The question is which of 10 crystals of space group Pm has a density of states near the Fermi level of 0.24 states/eV per atom, within 0.01 states/eV per atom. I calculated the density of states near the Fermi level with AM05 in SIESTA 5.4.2, one candidate at a time. For the geometries, I used structures that had already been relaxed with r2SCAN, a different method.

For each candidate, the mean atomic mass is already available:

```
candidate,mean atomic mass (u)
Zr2TiPdSi4,56.1
NiPd3Pt2Ge3,109.6
PdPtSiGe,100.6
ZrTi2PdSi4,50.7
Pd3PtSi4,78.3
ZrTi2PtSi4,61.8
TiPdPt2Si4,82.1
Ti2V2PdSi3,48.5
Ni3PtSi4,60.4
CoPt3Si4,94.6
```

The earlier results for crystals of space group Pm point to a trend: a higher mean atomic mass mostly goes along with a lower density of states near the Fermi level. That's what guides the choice here. The first calculation is for CoPt3Si4. It gives 0.28 states/eV per atom. That's too high, so next is a crystal with a higher mean atomic mass: PdPtSiGe, at 100.6 u. It gives 0.26 states/eV per atom. Drawing a straight line through the previous two points, the target should be near a mean atomic mass of 106.6 u. The nearest remaining candidate is NiPd3Pt2Ge3, at 109.6 u, which gives 0.25 states/eV per atom. This crystal fits 0.24 states/eV per atom, which means the search is over after three runs.